The thickness of a film with (10-10) faces required for GaAs (wurtzite) to have an electron affinity of 3.79 eV, within a tolerance of 0.01 eV, is found through a series of r2SCAN calculations in GPAW. Calculations are available only at the settings 3.4, 6.9, 10.3 and 13.7 Å.

Starting at 3.4 Å, the calculation returns 3.39 eV. The value from the first run, made at the end of the available range, is too low. The search accordingly moves to the settings that remain on one side, beginning with 10.3 Å, which gives 3.79 eV. This satisfies the tolerance, which concludes the search.